# Which strain along [0001] under uniaxial stress gives Hf5CuSn3 (P6_3/mcm) the volume per atom we want?

For Hf5CuSn3 (P6_3/mcm), which strain along [0001] under uniaxial stress gives a volume per atom of 19.73 Å³, within 0.03 Å³? I find out by running PBEsol calculations in VASP. You can choose among -2.4, -1.2, 0, +1.2 and +2.4 %, since these are the settings at which runs can be done.

My first run, at 0 %, gives 19.86 Å³. With the value too high, I look at what we know: stretching a crystal usually gives it more volume. This points me to -2.4 %, and that run gives 19.58 Å³. Drawing a straight line through the last two results, I expect the target near -1.1 %. I run the closest available setting, -1.2 %, and get 19.72 Å³. That is close enough to 19.73 Å³, and the search ends.